Target: a band gap of 7.371 eV for CaF2 (fluorite), with a tolerance of 0.200 eV. We vary the share of Ca replaced by Cd and calculate each case with HSE06 in Quantum ESPRESSO. The crystal structures were relaxed beforehand with r2SCAN, a different method from the one used here. Only 0, 25, 50, 75 and 100 % are possible settings for a run here.

The first calculation is at 100 %, and it gives 5.137 eV. The first run used a setting at the end of the range. Its result was too low. Only settings on one side remain. The next run uses 75 %. It gives 5.704 eV. Drawing a line through the last two points puts the target near 1 %. We take 0 %, the closest option, and get 9.404 eV. From the last two runs, a straight line gives about 41 %. Closest available is 50 %, which gives 6.323 eV. Fit a straight line to the last two results and the target lands at roughly 33 %. At 25 %, the nearest setting, we get 7.264 eV. That is inside the tolerance. No further runs are needed.

The following table puts the runs described above side by side, in the sequence they were made.

| share replaced (%) | band gap (eV) |
|---|---|
| 100 | 5.137 |
| 75 | 5.704 |
| 0 | 9.404 |
| 50 | 6.323 |
| 25 | 7.264 |